Search for ScGa2InO6 (P-3m1): at what biaxial strain in the (0001) plane is the band gap equal to 2.30 eV, within 0.02 eV? Each run is a PBEsol calculation in ABINIT. Runs are available only at -2, -1, 0, +1 and +2 %.

The search starts at 0 %. The result is 2.10 eV. That is too low. One run does not show which way to go. A second run is made at +1 %. It gives 2.02 eV. A linear estimate from the last two runs puts the target at about −2.5 %. The next run is at −2 %, the nearest setting. Result: 2.29 eV. This meets the target of 2.30 eV. No further runs.